# Thickness of a film with (110) faces required for a target minimum direct gap of GaAlAs2 (I-42d)

The thickness of a film with (110) faces is sought at which GaAlAs2 (I-42d) has a minimum direct gap of 1.693 eV within 0.010 eV. Each run is an r2SCAN calculation in the unnamed plane-wave code. The choice of setting is restricted to 6, 10, 14 and 18 Å.

The search begins at 14 Å, giving 1.664 eV.

Too low. One run gives no direction, so a second is made at 18 Å: 1.693 eV.

The target 1.693 eV is met within the tolerance, which ends the search after two runs.